Finding a target elastic constant C44 among crystals of the Cu3Au type

Finding which of the 11 crystals of the Cu3Au type has an elastic constant C44 of 126 GPa, within 3 GPa, meant calculating the candidates one after the other, which I did with LDA in VASP 6.6.1. For each candidate, the formation energy is known from earlier calculations. Here they are:

```
candidate  formation energy (eV/atom)
LiFe3                           0.234
TiZn3                          −0.224
HfZn3                          −0.214
Al3Cu                          −0.035
VZn3                           −0.077
NbZn3                          −0.188
Fe3Ag                           0.385
Ni3Pd                           0.045
Ag3Au                          −0.050
Al3Rh                          −0.500
Fe3Au                           0.182
```

For crystals of the Cu3Au type, earlier results show the formation energy and elastic constant C44 mostly rise together: where the formation energy is higher, the elastic constant C44 is mostly higher as well. That guided the choice.

The first candidate was Al3Rh, with an elastic constant C44 of 53 GPa. The value fell short, so I went on to Al3Cu, whose formation energy of −0.035 eV/atom is higher. It came out at 30 GPa. Contrary to the rule of thumb, Al3Cu took the value further from the target, which shows that the formation energy does not decide everything. The search went on nonetheless. Being too low, the result pointed to a crystal with a higher formation energy. That was Fe3Ag, at 0.385 eV/atom, with a result of 133 GPa. Since the result was above the target, I moved to LiFe3, with a lower formation energy of 0.234 eV/atom, and got 127 GPa. That matches 126 GPa, so this crystal is the one the search was after.